We want the film height of Sb2S3 (single layer) to be 6.467 Å, give or take 0.007 Å. The setting we change is the biaxial strain in its plane. Each run is a PBEsol calculation in VASP 6.6.1. Only a fixed set of settings can be run: -1, -0.5, 0, +0.5 and +1 %.

Our first setting is +1 %. It gives 6.394 Å. Since the first setting was at the end of the list and gave a value that is too low, the remaining settings all lie on one side. We take 0 %. The result is 6.465 Å. That falls within the tolerance. We are done after two runs.